Finding the biaxial strain in the (001) plane that gives SiGeSn2 (Pmm2) the maximum zone-centre phonon frequency without LO shift I want

To find the biaxial strain in the (001) plane at which SiGeSn2 (Pmm2) has a maximum zone-centre phonon frequency without LO shift of 355.1 cm⁻¹ (within 1.0 cm⁻¹), I ran a series of LDA calculations with VASP. Keep in mind that the available settings are limited to -2, -1, 0, +1 and +2 %.

Starting at 0 %, the calculation yields 344.1 cm⁻¹. This falls short of the target, but one point alone does not tell the direction, so the next run is at -2 %. It gives 355.0 cm⁻¹. The result is within the tolerance, which ends the search after two runs.